### Picking a crystal by its mean nearest-neighbour distance from crystals that contain nitrogen

The task is to find, among 12 crystals that contain nitrogen, a crystal whose mean nearest-neighbour distance is 2.1799 Å within 0.0200 Å. I run PBEsol in ABINIT for one candidate after another.

Below is the mean atomic mass of all candidates, known before the search.

| candidate | structure | mean atomic mass (u) |
|---|---|---|
| MoN | WC type | 54.98 |
| TaNbN2 | P-3m1 | 75.47 |
| ZrHf3N4 | P4/mmm | 85.34 |
| ScGa3N4 | P-43m | 38.77 |
| Ti3NbN4 | Cmmm | 36.57 |
| B2PN | P3m1 | 16.65 |
| In3P2N | P3m1 | 70.07 |
| LuCuNCl | P3m1 | 71.99 |
| Ga2PN | P-4m2 | 46.11 |
| YScAlN3 | Imm2 | 33.81 |
| Si3Ge3N8 | R-3m | 29.59 |
| MnN | zinc blende | 34.47 |

To pick candidates, I rely on what earlier results show for crystals that contain nitrogen: those with a higher mean atomic mass mostly have a larger mean nearest-neighbour distance.

My first calculation is for ScGa3N4, which gives 1.9765 Å. I need a higher value, so I go to a crystal with a higher mean atomic mass. For MoN, with 54.98 u, I get 2.1673 Å. With this result I have found the crystal I was looking for.